The question in this part is which of 11 crystals that contain arsenic has a shear modulus of 35.71 GPa, within 0.30 GPa, where the shear modulus is calculated for one candidate at a time with GFN1-xTB in tblite.

For each of the candidates, the volume per atom had already been calculated previously, and the values are listed below.

```
candidate,volume per atom (Å³)
AlGa2In2AsP4 (Cm),23.5
AlGa7Sb2As6 (R3),22.7
Al4AsP3 (Cm),21.4
Ga4SbAsP2 (I-42m),24.3
Al7As3P4 (Cm),21.5
Al2Ga6As7P (P3m1),23.2
Al2Ga2SbAs3 (R3m),23.9
AlGa3As2P2 (Pm),22.7
Ga4SbAsP2 (Cm),24.3
In3AsP2 (C222_1),27.0
Ga2In3As2P3 (Imm2),24.8
```

Among crystals that contain arsenic, previous results suggest that when the volume per atom is larger, the shear modulus is mostly lower, so this relation was used to select candidates.

I started with Al2Ga2SbAs3, and its shear modulus comes out as 25.76 GPa. This is too low, so the next candidate should have a smaller volume per atom: Al4AsP3, with a volume per atom of 21.4 Å³, which gives 35.84 GPa. This is close enough to the target of 35.71 GPa, so this crystal is the one that was sought, found after two runs.